Out of 10 crystals that contain tantalum, which one has a formation energy of -1.180 eV/atom, to within 0.090 eV/atom? I calculated the candidates one by one with PBE in CP2K 2026.2. Earlier calculations give the mean nearest-neighbour distance for every candidate, listed below.

```
candidate            mean nearest-neighbour distance (Å)
TaNbO4 (P-42_1m)                                  1.9868
Ta3WN4 (P2/m)                                     2.2154
Ta3NbC4 (Pmm2)                                    2.2614
Cs2LaTa2O8 (P4/mmm)                               2.3014
Ta2VN3 (P-62m)                                    2.0098
Sr4TaRhO8 (C2/m)                                  2.1447
TiTaSiGe (Pm)                                     2.5485
YTaS2 (R-3m)                                      2.5900
Ta2NbCo9 (P4/mmm)                                 2.5610
BaTaSbO6 (F-43m)                                  2.0852
```

To choose the next candidate, it helps that for crystals that contain tantalum a larger mean nearest-neighbour distance has mostly gone with a higher formation energy in earlier results.

I started with BaTaSbO6, whose formation energy comes out as -2.271 eV/atom. Too low, so the next choice is Cs2LaTa2O8, whose mean nearest-neighbour distance is larger at 2.3014 Å. The result is -2.572 eV/atom. The rule of thumb fails for Cs2LaTa2O8, whose result is further off. The mean nearest-neighbour distance is only part of the picture, so the search continues. Since the result is too low, I moved to a crystal with a larger mean nearest-neighbour distance, namely YTaS2 (2.5900 Å), which gives -1.119 eV/atom. With this result the crystal counts as a match for -1.180 eV/atom, and no further candidates need to be checked.